Target: a minimum direct gap of 1.54 eV, within 0.08 eV. Candidates: 12 crystals that contain aluminium. Each is calculated with RPBE+D3 in GPAW, one at a time. Relaxation of the structures was done earlier with PBE, not with the method used here. The mean atomic mass of each candidate is already known. It is listed below.

| candidate | structure | mean atomic mass (u) |
|---|---|---|
| AlGa2InO6 | R3 | 37.72 |
| AlIn5P6 | P3m1 | 65.58 |
| Al3GaAs2P2 | Pmm2 | 45.31 |
| AlGa3O6 | Cm | 33.21 |
| Al2GaIn3Cu6O12 | P-31m | 43.39 |
| Al2O3 | C2/m | 20.39 |
| Al2SbAs | P-4m2 | 62.66 |
| Al2InAs2P | Imm2 | 58.27 |
| Al2AsP | Cm | 39.96 |
| Al3InSb4 | Pmm2 | 85.35 |
| Al2SbP | P-4m2 | 51.67 |
| AlGa3S6 | Cm | 42.85 |

The choice is guided by earlier results for crystals that contain aluminium. In these, the minimum direct gap is mostly smaller where the mean atomic mass is higher.

1. A first calculation on Al2SbAs gives 0.77 eV.
2. The value is below the target, so we pick a lower mean atomic mass. Al2SbP has 51.67 u and gives 0.70 eV.
3. This goes against the rule of thumb: Al2SbP moved the value away from the target. So the mean atomic mass alone does not decide it. We continue. To bring the value up, a crystal with a lower mean atomic mass is chosen. This is Al2AsP (39.96 u), which gives 1.61 eV.

That is within the tolerance, so this crystal is the one sought. The search took three runs.